## Choice of biaxial strain in the (001) plane for a target mean nearest-neighbour distance in NbFeO4 (Cmmm)

We look for the biaxial strain in the (001) plane at which NbFeO4 (Cmmm) has a mean nearest-neighbour distance of 1.9668 Å, within 0.0010 Å. The runs use PBEsol in Quantum ESPRESSO. Runs can be carried out at -2, -1, 0, +1 and +2 % and at no other setting.

Starting at -1 % gives 1.9743 Å. The value so far is too high. Since stretching a crystal usually moves its atoms apart, the next run uses -2 %. It gives 1.9672 Å. The result lies within the tolerance, and the search stops here, after two runs.